For InI (Cmcm), we search for the pressure that gives a density of 6.529 g/cm³ within 0.040 g/cm³. The calculations use LDA in SIESTA. Calculations are possible at 0, 1, 2, 3 and 4 GPa and at no intermediate or further settings.

A first calculation at 0 GPa gives 5.962 g/cm³. The current result is too low. It is known that pressure raises the density. The search accordingly steps to 1 GPa, where the value becomes 6.187 g/cm³. The direction is right, but the step is too short. At 3 GPa, further along, the result is 6.551 g/cm³. This value, 6.551 g/cm³ at 3 GPa, falls within the tolerance, so three runs suffice to reach 6.529 g/cm³.